The question here is at which strain along [001] under uniaxial stress the uniaxial stress of AlCoAg (I4mm) reaches -1.2 GPa, within 0.1 GPa. I answered it with rev-vdW-DF2 calculations in CP2K 2026.2. The calculations can only be done at -1.6, -0.8, +0.8 and +1.6 %.

The first run, at +0.8 %, gives 0.6 GPa. So far the result is too high. Since more stretching needs more tensile stress, the next setting should be -0.8 %. The run with -0.8 % gives -0.6 GPa.

Following a straight line through the last two points, the target lies near -1.60 %. The next run is therefore at -1.6 %. It gives -1.2 GPa. This is within the tolerance. The search is complete.